One by one, 9 single layers that contain tellurium are calculated with PBEsol in Quantum ESPRESSO 7.5, with the goal of finding a density of states near the Fermi level of 0.32 states/eV per atom within 0.01 states/eV per atom. Earlier calculations give the mean nearest-neighbour distance of each candidate, as listed in the following table.

| candidate | mean nearest-neighbour distance (Å) |
|---|---|
| CuTe | 2.59 |
| Cr3Te4 | 2.71 |
| TiTaTe2S2 | 2.54 |
| ZrTe2 | 2.88 |
| ReTeS | 2.49 |
| TaMoTe2S2 | 2.54 |
| TiMoTe2Se2 | 2.59 |
| PtWTe2Se2 | 2.54 |
| VMoTeSe3 | 2.51 |

Earlier results give a useful pointer here: among single layers that contain tellurium, those with a larger mean nearest-neighbour distance tend, in most cases, to have a lower density of states near the Fermi level.

1. A first calculation on TiTaTe2S2 yields 0.59 states/eV per atom.
2. Being above the target, this result leads us to Cr3Te4, which has a larger mean nearest-neighbour distance of 2.71 Å. The calculation returns 0.50 states/eV per atom.
3. This is too high, so a crystal with a larger mean nearest-neighbour distance is chosen next: ZrTe2, with a mean nearest-neighbour distance of 2.88 Å. It gives 0.33 states/eV per atom.

Since this result falls within the tolerance, this is the crystal that was sought, found after three runs.